The question is at which share of S replaced by Se the band gap of Tl3AsS3 (R3m) comes to 1.24 eV, within 0.02 eV. It is settled by PBE calculations run in the unnamed plane-wave code. The settings open to us are limited to 0, 33.3, 66.7 and 100 %.

Run one is at 33.3 % and gives 1.14 eV. This falls short, and the right direction is not yet known. A second run at 66.7 % gives 0.94 eV.

The last step went the wrong way, so the next run is at 0 %, on the other side. It gives 1.24 eV. 0 % meets the target with 1.24 eV, after three runs.